**Screening crystals that contain silver for a set maximum zone-centre phonon frequency without LO shift**

Which of 11 crystals that contain silver has a maximum zone-centre phonon frequency without LO shift of 155.1 cm⁻¹, within 20.0 cm⁻¹? We calculate the maximum zone-centre phonon frequency without LO shift with SevenNet-l3i5 in SevenNet 0.13.0, one candidate at a time. Here are the values of volume per atom for the candidates, known from earlier calculations.

| candidate | structure | volume per atom (Å³) |
|---|---|---|
| KAgMo2C2 | P-6m2 | 16.20 |
| NiAg2Sn | Pmm2 | 17.15 |
| Al3NiAg | P3m1 | 15.80 |
| Ag3Bi2SbSe6 | P-3m1 | 24.98 |
| NiCu2Ag3Sn2 | R3m | 16.83 |
| AlGaAg2O4 | C2/m | 11.28 |
| GaCuAgPt | Pmmm | 14.96 |
| TaNbAg2O6 | R3 | 12.67 |
| Li2Zn2AgAu | P-6m2 | 16.17 |
| LaTiAgO4 | I4mm | 13.39 |
| Zr4Ti4Ag3Hg | I4mm | 19.69 |

When choosing among crystals that contain silver, it helps that a larger volume per atom has mostly gone with a lower maximum zone-centre phonon frequency without LO shift in earlier results for such crystals. We let this guide the search.

Our first calculation is for KAgMo2C2, with a result of 601.3 cm⁻¹. The value lies above the target, so we turn to Ag3Bi2SbSe6, whose volume per atom of 24.98 Å³ is larger. It comes out at 161.2 cm⁻¹. This crystal matches the target of 155.1 cm⁻¹, so the search ends after two runs.